The target is a band gap of 0.380 eV, within 0.060 eV. There are 11 crystals that contain gallium to choose from. Each is calculated in turn with PBEsol in Elk 10.4.9. The crystal structures were relaxed beforehand with another method, r2SCAN. For each candidate, the known mean atomic mass is shown in the table.

```
candidate,mean atomic mass (u)
Ga4Sb3As (P-43m),89.89
GaAlP2 (P3m1),39.66
GaSb (zinc blende),95.74
GaIn3P4 (Amm2),67.26
GaAlN2 (P-4m2),31.18
GaAs (zinc blende),72.32
ScGa2In3N6 (C2/m),51.08
Ga2BSbAs2 (P3m1),70.31
TiGa2 (I4/mmm),62.44
GaInTe2 (I4/mcm),109.94
GaAgTe2 (P-4m2),108.20
```

For crystals that contain gallium, earlier results link the mean atomic mass and the band gap. A higher mean atomic mass mostly means a smaller band gap. The choice of candidates follows this rule.

The search begins with GaInTe2. Its band gap is 0.000 eV. This is under the target. Next is GaSb, with a lower mean atomic mass of 95.74 u. The result is 0.000 eV. Since the value is too low, we move to a lower mean atomic mass. The candidate is Ga4Sb3As (89.89 u), which gives 0.000 eV. This is too low, so the next candidate has a lower mean atomic mass: GaAs, with 72.32 u. It gives 0.393 eV. This crystal meets the target. The search took four runs.